For GaIn3O6 (Pm), the strain along [100] under uniaxial stress is sought at which the minimum direct gap comes to 1.014 eV, with a tolerance of 0.006 eV. The runs are PBEsol calculations performed in Quantum ESPRESSO 7.5. Runs can be performed at 0, +1, +2 and +3 % and at no other settings.

A first calculation at 0 % gives 1.089 eV. The search began at an extreme of the available settings. The value obtained there was too high, which leaves only settings on one side. Of these, +2 % is taken next and gives 1.031 eV. A linear estimate from the last two runs gives about +2.6 %. Since +3 % is the nearest available setting, it is used next, yielding 0.999 eV. The target, 1.014 eV, lies between the results for +2 % and +3 %, which are neighbouring settings, but neither result is within the tolerance. The closest is +3 %, with 0.999 eV. A linear interpolation between the two results reaches the target at about +2.5 %.